Which of 15 crystals of space group Cm that contain sulfur has a density of 5.68 g/cm³, within 0.10 g/cm³? We calculate the density with PET-OMAD-S in UPET, one candidate at a time. Known in advance: the mean atomic mass of each candidate. Here it is:

```
candidate    mean atomic mass (u)
Mg2Zn2Te3S                  74.28
Mg6TeSe2S3                  43.96
Zn3Be3Se2S4                 42.45
Zn4S3O                      46.71
Zn2SeS                      60.45
Zn2Cd2Te3S                  96.30
Pt2Sn2SeS7                  77.58
Mg4TeS3                     40.12
Cd2SeS                      83.96
Li2TiCu2S4                  35.23
Na2HgSnSe3S                 79.28
Sn4Se3S5                    72.67
Hg2SeS                     128.05
Mg4Zn2Te3S3                 58.91
Mg6Te3Se2S                  59.89
```

Earlier results for crystals of space group Cm that contain sulfur give a useful rule. A higher mean atomic mass mostly comes with a higher density. So the mean atomic mass guides the choice.

1. First candidate: Mg4Zn2Te3S3. Result: 3.75 g/cm³.
2. This is too low. So the next crystal should have a higher mean atomic mass. We take Zn2Cd2Te3S, with mean atomic mass 96.30 u. It gives 5.62 g/cm³.

So this is the crystal we were looking for.